Which of these 11 crystals that contain indium has a mean nearest-neighbour distance of 1.925 Å, within 0.020 Å? We calculate the mean nearest-neighbour distance one candidate at a time, using PBEsol in ABINIT.

For every candidate, the mean atomic mass is known in advance. It is given below.

\begin{tabular}{lrr}
\hline
candidate & structure & mean atomic mass (u) \\
\hline
AlGaIn2N4 & P3m1 & 47.80 \\
GaInN2 & R3m & 53.14 \\
Ga2In2AsP3 & Pm & 67.12 \\
Cs2InAgBr6 & Fm-3m & 96.79 \\
YAlInN3 & C2/m & 45.45 \\
GaInCu2O4 & P-3m1 & 46.95 \\
AlInO3 & R-3 & 37.96 \\
Al2InSbP2 & P3m1 & 58.75 \\
YSc2InN4 & C2/m & 43.71 \\
GaIn3SbP3 & Pm & 78.61 \\
Al2GaInN4 & Pm & 36.82 \\
\hline
\end{tabular}

Earlier results on crystals that contain indium are used here. In that group, the mean nearest-neighbour distance is mostly larger where the mean atomic mass is higher.

We start with GaInN2. Result: 1.995 Å. Too high. We choose AlGaIn2N4, with a lower mean atomic mass of 47.80 u. It gives 1.975 Å. Too high. Next is a crystal with a lower mean atomic mass: YAlInN3, at 45.45 u. It gives 2.201 Å. YAlInN3 breaks the rule of thumb. Its result is further from the target, so the mean atomic mass alone is not enough. The search continues. Since we are above the target, we move to a lower mean atomic mass. Al2GaInN4, at 36.82 u, gives 1.930 Å. That matches the target of 1.925 Å. This is the crystal sought.